Which share of Zn replaced by Mg gives Zn2TeSe (I-42d) an electronic permittivity of 7.158, within 0.100? Runs with r2SCAN in the unnamed code settle this. The available settings are 0, 25, 50, 75 and 100 %. Runs cannot be performed anywhere else.

At 100 % the result is 4.666. Since the first run was already at an end of the range and came out too low, all remaining settings lie on one side. 75 % is next and gives 5.189. The step was in the correct direction yet fell short, so we move further, to 25 %, and obtain 6.461. Right direction, but not far enough. The next run, at 0 %, gives 7.205. Result: 0 % gives 7.205, which meets the target. Four runs were needed in all. By interpolation, the setting for exactly 7.158 is about 1.6 %.